Among 12 crystals that contain vanadium, we look for one with a bulk modulus of 292 GPa, within 7 GPa. The bulk modulus is calculated with SevenNet-l3i5 using SevenNet 0.13.0, for one candidate after another.

The following table shows the volume per atom of the candidates, as found in earlier calculations.

| candidate | volume per atom (Å³) |
|---|---|
| HfVCN (R3m) | 10.5 |
| V12AlSn3 (Fm-3) | 15.0 |
| VSbSe4 (Imma) | 25.5 |
| Ba2TiVO6 (P4/mmm) | 13.0 |
| VWN2 (Pmm2) | 9.7 |
| V4Co2Ni2Si3Ge (Fmm2) | 13.7 |
| TiNbVN3 (Imm2) | 9.8 |
| Ta4V2C3N3 (P-62m) | 10.4 |
| Zr2TiVC4 (Pmmm) | 11.5 |
| HfVCN (P3m1) | 10.6 |
| HfTiVN3 (P-3m1) | 10.0 |
| VW4N5 (I4/m) | 10.1 |

In earlier results for crystals that contain vanadium, the volume per atom and the bulk modulus have mostly moved in opposite directions, so that a larger volume per atom usually means a lower bulk modulus. We follow this pattern when choosing the next candidate.

The search starts with HfVCN (R3m), which gives 309 GPa. This is too high, so a crystal with a larger volume per atom comes next: HfVCN (P3m1), with 10.6 Å³. It gives 291 GPa. That is close enough to 292 GPa, and the search ends with this crystal.